Search among 11 crystals of two elements for a mean nearest-neighbour distance of 2.5293 Å, within 0.0300 Å. Each mean nearest-neighbour distance is calculated separately, with SevenNet-l3i5 in SevenNet 0.13.0.

Candidates and their known mean atomic mass:

| candidate | mean atomic mass (u) |
|---|---|
| CuBi (NiAs type) | 136 |
| NbN (zinc blende) | 53 |
| Ti2Co (I4/mmm) | 52 |
| CeS (rock salt) | 86 |
| TiCo3 (Cu3Au type) | 56 |
| MgTe (wurtzite) | 76 |
| WMo (Cmmm) | 140 |
| PtGe (Pnma) | 134 |
| FeCu (P4/mmm) | 60 |
| Ni4N (Pm-3m) | 50 |
| MnS (rock salt) | 43 |

The choice rests on earlier results for crystals of two elements. In these, the mean atomic mass and the mean nearest-neighbour distance mostly rise together. NbN is calculated first. It gives 2.0740 Å. The value falls short. The choice moves to a higher mean atomic mass: CuBi, at 136 u. It gives 2.7114 Å. Too high. Next comes a crystal with a lower mean atomic mass, PtGe (134 u). Result: 2.5175 Å. The tolerance is met, so this is the crystal we wanted.